Searching among crystals of space group I-4m2 that contain carbon for a prescribed formation energy

This search targets a formation energy of 0.747 eV/atom, within 0.040 eV/atom, among 11 crystals of space group I-4m2 that contain carbon. Each candidate is calculated separately with PBE in GPAW 26.7.0. Below, each candidate is given with its volume per atom from prior calculations.

| candidate | volume per atom (Å³) |
|---|---|
| Si2GeC3 | 11.13 |
| Ge2Pb3C | 28.10 |
| GePb3C2 | 23.52 |
| Ge2Sn3C | 24.83 |
| Si3GeC2 | 13.49 |
| Si2PbC3 | 12.84 |
| Ti4CS | 15.47 |
| Si2SnC3 | 12.28 |
| GeSn3C2 | 20.23 |
| VMoC | 11.99 |
| WMoC | 12.44 |

Prior data on crystals of space group I-4m2 that contain carbon link a larger volume per atom with a higher formation energy in most cases. This relation directs the search. First, Ti4CS is calculated, yielding -0.664 eV/atom. To raise the result, the search moves to a larger volume per atom with Ge2Pb3C (28.10 Å³), which gives 0.746 eV/atom. This crystal meets the target of 0.747 eV/atom within the tolerance, so the search stops here.